**Finding the biaxial strain in the (001) plane that gives RbHgF3 (cubic perovskite) a chosen minimum direct gap**

At which biaxial strain in the (001) plane does the minimum direct gap of RbHgF3 (cubic perovskite) come to 2.61 eV, within 0.02 eV? Calculations with PBE in VASP 6.6.1 give the answer. Keep in mind that runs exist for 0, +1, +2 and +3 % only.

At 0 %, the first run gives 2.65 eV. With the first run at the edge of the range and its value too high, there is just one direction left. We continue with +1 % and obtain 2.55 eV. The closest result is 2.65 eV, obtained with 0 %. That setting and its neighbour form the pair 0 % and +1 %, whose results bracket 2.61 eV without either falling within the tolerance. A straight line between them meets the target at approximately +0.4 %.